This search asks which of 12 crystals of space group P4/mmm has a net spin moment per atom of 0.80 μB to within 0.03 μB. Candidates are calculated one by one with r2SCAN, using the unnamed code. We took the structures as relaxed with PBE and did not relax them again. For each candidate the density of states near the Fermi level is already known from earlier calculations:

```
candidate  DOS within 0.2 eV of the Fermi level (states/eV per atom)
HfRuPb2O6                                                      0.233
FeHgPt2                                                        0.541
BaHfFe2O6                                                      0.435
Sr2RuSnO6                                                      0.198
ZrTi2PbO6                                                      0.542
CsLiCoF4                                                       0.642
Al2CoNi                                                        0.347
KGdRu2S6                                                       0.740
Fe2CoPd                                                        0.398
Ba2VBiO6                                                       0.167
CsLiCuF4                                                       0.100
KLaCr2O6                                                       0.392
```

Earlier results for crystals of space group P4/mmm show that those with a higher density of states near the Fermi level mostly have a larger net spin moment per atom. This guides the choice of candidates.

The first candidate is HfRuPb2O6, and its net spin moment per atom comes out as 0.22 μB. Since the value is too low, we move to BaHfFe2O6, which has a higher density of states near the Fermi level (0.435 states/eV per atom). The result is 0.78 μB. This is the crystal we were after, which ends the search after two runs.